# Finding the strain along [001] under uniaxial stress at which CdO (rock salt) reaches a set volume per atom

Using HSE06 in VASP 6.6.1, runs at several settings of strain along [001] under uniaxial stress are made until the volume per atom of CdO (rock salt) lies within 0.01 Å³ of 13.06 Å³. At settings other than -4.5, -3, -1.5 and 0 %, no runs are possible.

The first run, at -1.5 %, gives 13.10 Å³.

Known from physics: stretching a crystal usually gives it more volume. With the current value too high, the search moves to -3 % and obtains 13.06 Å³.

This is within the tolerance, so the search ends here.